The electron affinity of MoS2 (single layer) depends on the biaxial strain in its plane, and PBEsol runs in ABINIT are used to find where it reaches 4.34 eV, within 0.01 eV. The workflow accepts 0, +0.5, +1 and +1.5 % as settings and no others.

A first calculation at 0 % gives 4.17 eV. With the first run at an end of the range and its value too low, only one direction is left to explore. The workflow continues with +1 %: 4.34 eV. The target of 4.34 eV is met within the tolerance after two runs.